At which thickness of a film with (11-20) faces does the surface energy of Al2PN (P3m1) reach 0.286 J/m², within 0.020 J/m²? We answer this with PBE calculations in the unnamed plane-wave code. We can only run the calculations at 5.2, 7, 8.7 and 10.5 Å.

We start at 10.5 Å. The result is 0.173 J/m².

After a first run at the end of the range that came out too low, only one direction is left. 7 Å gives 0.348 J/m².

At 7 Å and 10.5 Å the value is on opposite sides of the target. A run at 8.7 Å gives 0.283 J/m².

That is close enough to 0.286 J/m². The search stops after three runs.